**Choice of the pressure for a prescribed minimum direct gap of CdAs2O6 (P-31m)**

We determine the pressure at which the minimum direct gap of CdAs2O6 (P-31m) reaches 2.383 eV within 0.010 eV, using PBEsol calculations in Quantum ESPRESSO. Calculations are available only at the following settings: 0, 1.5, 3 and 6 GPa.

The first setting, 0 GPa, yields 2.310 eV. With the first result, obtained at the end of the range, lying below the target, the remaining candidates all lie on one side. 3 GPa follows and yields 2.441 eV. A straight line through the last two runs reaches the target at about 1.7 GPa. The nearest available setting, 1.5 GPa, gives 2.377 eV. This meets the target of 2.383 eV within tolerance, and the search stops.